The question here is which of 14 crystals that contain ruthenium has a density of 7.05 g/cm³, within 0.20 g/cm³. We calculate the density one candidate at a time, with vdW-DF-cx in SIESTA.

We already have the mean atomic mass of all candidates. Here it is:

| candidate | mean atomic mass (u) |
|---|---|
| NiRuSi2 (P2_1) | 54.0 |
| V2MnRu (P4/mmm) | 64.5 |
| Ba2LaRuO6 (R-3) | 61.1 |
| VRu (CsCl type) | 76.0 |
| RuMo (P-3m1) | 98.5 |
| Hf3RuN4 (R-3m) | 86.6 |
| RuMo (CsCl type) | 98.5 |
| BaSrRu2O6 (Amm2) | 52.3 |
| CoRuSn8 (I-4c2) | 111.0 |
| Al2CoRu (P4/mmm) | 53.5 |
| HfAl2Ru (F-43m) | 83.4 |
| AgRu3Si2 (P6/mmm) | 77.9 |
| PdRuSn8 (I-4c2) | 115.7 |
| NiPdPtRu (Pmmm) | 115.3 |

For crystals that contain ruthenium, earlier calculations suggest that mean atomic mass and density tend to rise together. The choice of the next candidate follows this trend. Our first calculation is for HfAl2Ru, with a result of 8.81 g/cm³. We need to come down, so we try V2MnRu, whose mean atomic mass of 64.5 u is lower. The calculation gives 8.62 g/cm³. The result is above the target. Next is BaSrRu2O6, whose mean atomic mass is lower at 52.3 u, and it comes out at 6.88 g/cm³. Since the value is within the tolerance, this is the crystal the search was meant to find.